**Which pressure gives the wanted lattice parameter a for CoNi2S4 (spinel)**

The task is to find the pressure at which the lattice parameter a of CoNi2S4 (spinel) reaches 9.1231 Å, within 0.0100 Å. Calculations with PET-OMat-S in UPET answer it. The search is limited to 0, 4, 8 and 12 GPa. Runs cannot be made at any other setting.

The search starts at 0 GPa. The result is 9.3719 Å. The value so far is too high. It is known that pressure usually shortens the lattice parameters. The next setting is therefore 4 GPa. It gives 9.2776 Å. A linear estimate from the last two runs points to about 10.6 GPa. The closest setting that can be used is 12 GPa. The result there is 9.1240 Å. This lies within the tolerance. The search took three runs.

The runs above are summarized in the table below. They are listed in the sequence in which they were run.

| pressure (GPa) | a (Å) |
|---|---|
| 0 | 9.3719 |
| 4 | 9.2776 |
| 12 | 9.1240 |